We seek the pressure at which Sr2ZrTiO6 (I4/m) has a lattice parameter a of 5.6037 Å, to within 0.0050 Å, and we use PBE in the unnamed plane-wave code to find it. Our calculations admit no settings other than 0, 2, 4, 6 and 8 GPa.

The search opens with a run at 0 GPa. It yields 5.6811 Å. So far the value is too high. Given that pressure usually shortens the lattice parameters, the search turns to 2 GPa, where the calculation yields 5.6541 Å. A straight line through the two latest runs meets the target near 5.7 GPa. The closest setting on offer is 6 GPa. It returns 5.6039 Å. This meets the target 5.6037 Å within the tolerance and ends the search after three runs.